Looking through crystals of two elements for a target value of volume per atom

Goal: among 10 crystals of two elements, find one with a volume per atom of 30.39 Å³ (tolerance 0.50 Å³). Each candidate is calculated separately in VASP at the optPBE-vdW level.

Already available for all candidates is the mean atomic mass:

```
candidate    structure  mean atomic mass (u)
ZnS           wurtzite                    49
GaP        zinc blende                    50
FeI2         CdI2 type                   103
PbTe         rock salt                   167
GaSb       zinc blende                    96
PbSe         rock salt                   143
ScF3         ReO3 type                    25
CdS           wurtzite                    72
GaAs       zinc blende                    72
PtS2         CdI2 type                    86
```

Guide for the choice: in earlier results for crystals of two elements, mean atomic mass and volume per atom mostly rise together. Run 1 is PtS2. Result: 19.69 Å³. To bring the value up, PbTe is chosen (mean atomic mass 167 u, higher). Result: 35.94 Å³. Linear estimate: target at a mean atomic mass near 139 u. Of the remaining candidates, PbSe at 143 u comes closest. Result: 30.44 Å³. It meets the target of 30.39 Å³. This is the crystal sought.